Finding the pressure that gives YTaPb2O6 (P4/mmm) a chosen mean nearest-neighbour distance

At which pressure does the mean nearest-neighbour distance of YTaPb2O6 (P4/mmm) reach 2.2044 Å, within 0.0020 Å? This section answers the question with PET-OMat-S calculations in UPET. Keep in mind that the settings are fixed in advance. Only 0, 4, 8 and 12 GPa can be used.

As a starting point, we take 12 GPa. The result is 2.1590 Å. At this point the value is too low. It is known that pressure usually brings the atoms closer together, so the search moves to 8 GPa. The result there is 2.1726 Å. A linear estimate from the last two runs puts the target near -1.4 GPa. The nearest setting we can use is 0 GPa. It gives 2.2047 Å. This meets the tolerance, and the search finishes.